## Selecting from crystals of four elements by maximum zone-centre phonon frequency without LO shift

Which of 10 crystals of four elements has a maximum zone-centre phonon frequency without LO shift of 433.92 cm⁻¹, to within 20.00 cm⁻¹? To answer this, the maximum zone-centre phonon frequency without LO shift is calculated for one candidate at a time, with PET-OMat-S+D3(BJ) in UPET.

The candidates, with their known mean atomic mass, are listed in the following table.

| candidate | structure | mean atomic mass (u) |
|---|---|---|
| YAlGa2N4 | Pm | 38.92 |
| WMoSe2S2 | P3m1 | 83.64 |
| WMoTe2Se2 | P-6m2 | 115.49 |
| Ga3SbAsP | Cm | 72.80 |
| YScGa2N4 | I-4 | 41.17 |
| BeCd2Te2Se | P3m1 | 94.67 |
| LaScB2S6 | R-3 | 39.78 |
| GaTlSeS | P-6m2 | 96.28 |
| AlAgHg2Te4 | I-42m | 130.80 |
| YSc2AlN4 | P4/mmm | 32.73 |

Within crystals of four elements, earlier calculations suggest that a higher mean atomic mass usually comes with a lower maximum zone-centre phonon frequency without LO shift. That tendency guides which candidate is tried next.

The first candidate is GaTlSeS, whose maximum zone-centre phonon frequency without LO shift comes out as 307.32 cm⁻¹.

The result is below the target. We therefore move to a lower mean atomic mass and take WMoSe2S2 (83.64 u), which gives 441.48 cm⁻¹.

This crystal is therefore the one we were looking for, and no further candidates need checking.